Strain along [001] under uniaxial stress required for a target density of Zn7HgTe7Se (Pm)

At which strain along [001] under uniaxial stress does the density of Zn7HgTe7Se (Pm) reach 6.019 g/cm³, within 0.005 g/cm³? Calculations with Stillinger-Weber in LAMMPS answer this. The accessible settings are limited to -2, -1, 0, +1 and +2 %.

Starting at 0 % gives 5.998 g/cm³. So far the value is too low, and stretching a crystal usually lowers its density. This points to -1 %, which gives 6.020 g/cm³. This meets the target within the tolerance, and no further runs are needed. Between the runs, interpolation gives 6.019 g/cm³ at about -0.95 %.